Screening crystals that contain magnesium for a target band gap

Using LDA in GPAW, I went through 13 crystals that contain magnesium one at a time to find one with a band gap of 0.477 eV, allowing 0.100 eV. I used structures that had been relaxed beforehand with r2SCAN.

The mean atomic mass of each candidate was already known and is listed below.

| candidate | structure | mean atomic mass (u) |
|---|---|---|
| Mg2TiSiO6 | Cm | 22.06 |
| MgO | wurtzite | 20.15 |
| MgZn3O4 | P3m1 | 35.56 |
| MgCo6Sn6 | P6/mmm | 83.86 |
| Sr2MgTeO6 | Fm-3m | 42.31 |
| Mg2Zn2SiGeS8 | C2/m | 38.33 |
| NaLiMg2F6 | Amm2 | 19.25 |
| MgAlInTe2S2 | C2 | 69.35 |
| MgBi2O6 | P-42_1m | 59.81 |
| MgZn5Cd2O8 | Pm | 44.00 |
| Mg2Co3Pd3C2 | P-4m2 | 56.87 |
| MgZn3O4 | Cc | 35.56 |
| Mg2SeS | Pmmn | 39.91 |

Among crystals that contain magnesium, earlier results showed mean atomic mass and band gap mostly moving in opposite directions: a higher mean atomic mass usually meant a smaller band gap. This guided the choice.

The first candidate was MgBi2O6, and its band gap came out as 0.000 eV. That was too low, so I took a crystal with a lower mean atomic mass next: Mg2Co3Pd3C2, with a mean atomic mass of 56.87 u. It gave 0.000 eV. Too low, so I moved to a lower mean atomic mass and tried MgZn5Cd2O8, whose mean atomic mass is 44.00 u. The result was 0.438 eV. With this crystal inside the tolerance, the search was complete after three runs.